Which of the crystals of three elements has the minimum direct gap I need

This page records a search among 10 crystals of three elements for a minimum direct gap of 3.78 eV (tolerance 0.10 eV). Calculations were done one by one with revTPSS in VASP. All structures come from an earlier relaxation with r2SCAN+D3(BJ). This table gives the mean atomic mass of each candidate, known before the search.

| candidate | mean atomic mass (u) |
|---|---|
| Ga4Se3S (Cm) | 68 |
| Pt4SeS7 (P3m1) | 90 |
| ZrSn3S8 (C2/m) | 59 |
| MgSn3O4 (P4mm) | 56 |
| GaB5N6 (P-62m) | 17 |
| W4Se5S3 (P3m1) | 102 |
| Zr2Se3S (Cm) | 75 |
| FeC5O5 (C2/c) | 18 |
| MgSn3O4 (Pmm2) | 56 |
| AuBiCl4 (Cmmm) | 91 |

For crystals of three elements, earlier results point to a pattern: a higher mean atomic mass usually comes with a smaller minimum direct gap. That is what I went by here.

The first candidate is Zr2Se3S, and its minimum direct gap comes out as 0.50 eV.

To bring the value up I chose GaB5N6, with a lower mean atomic mass (17 u). It gives 4.01 eV.

Linear estimate: mean atomic mass of about 21 u. Nearest candidate left: FeC5O5 (18 u), result 3.76 eV.

That matches the target of 3.78 eV within the tolerance, so this crystal is the one, found after three runs.